GaAs (zinc blende): strain along [110] under uniaxial stress required for a target mean nearest-neighbour distance

The task is to find the strain along [110] under uniaxial stress that brings the mean nearest-neighbour distance of GaAs (zinc blende) to 2.4845 Å, within 0.0006 Å, with PBE calculations in VASP. Runs could be performed at -1.5, -1, -0.5 and 0 % and at no other settings.

A first calculation at 0 % gives 2.4888 Å. Since stretching a crystal usually moves its atoms apart and the present value is too high, -0.5 % is the natural next setting. It yields 2.4844 Å. With this value inside the tolerance, no further runs are needed. By interpolation between the runs, the setting for exactly 2.4845 Å is about -0.489 %.